## Crystals of two elements: selection by density

Candidates are drawn from 11 crystals of two elements, and for each in turn the density is calculated with WC in ABINIT. The aim is a value of 6.554 g/cm³, within 0.100 g/cm³. The candidates and their known mean atomic masses are listed here.

| candidate | mean atomic mass (u) |
|---|---|
| GeS (rock salt) | 52.3 |
| CsF (rock salt) | 76.0 |
| MgAg3 (Cu3Au type) | 87.0 |
| SnTe (rock salt) | 123.2 |
| ZnO (rock salt) | 40.7 |
| ZnS (zinc blende) | 48.7 |
| Ag2O (Pn-3m) | 77.2 |
| CaF2 (fluorite) | 26.0 |
| TiMo (Cmmm) | 71.9 |
| NbP (WC type) | 61.9 |
| WO3 (ReO3 type) | 58.0 |

For crystals of two elements, earlier calculations indicate that the density is mostly higher where the mean atomic mass is higher. The selection of candidates follows this trend.

The search begins with CaF2, which gives 3.264 g/cm³. The result falls short of the target. The next candidate is therefore Ag2O, whose mean atomic mass is higher at 77.2 u, and it yields 7.346 g/cm³. A straight line through the last two results puts the target at a mean atomic mass of about 67.3 u. Of the candidates left, TiMo comes nearest (71.9 u), and it gives 7.695 g/cm³. The value for TiMo departs from the target rather than approaching it, so the mean atomic mass is only a partial guide. With the result above the target, GeS follows, having a mean atomic mass of 52.3 u, which is lower. Its result is 4.545 g/cm³. From the last two results, a linear estimate suggests a mean atomic mass of about 64.8 u. The remaining candidate nearest to this is NbP (61.9 u), giving 6.555 g/cm³. The result falls within the tolerance of the target, so this is the crystal being sought.